The band gap of Ge2SiN4 (Cc) as a function of biaxial strain in the (001) plane: work so far

We want to find the biaxial strain in the (001) plane at which the band gap of Ge2SiN4 (Cc) comes to 2.516 eV, to within 0.030 eV, using PBE+D3(BJ) calculations in CP2K. We did not relax the structures with the same method. They had been relaxed with PBEsol before these calculations. The setup allows runs at -1.5, -0.75, 0, +0.75 and +1.5 % only, and nothing in between.

Our first calculation was done at 0 %. It gives 2.684 eV. That is too high, and one run does not tell us which way to go, so we made a second run at +0.75 %. It gives 2.518 eV. That meets the target of 2.516 eV within the tolerance, which ends the search after two runs.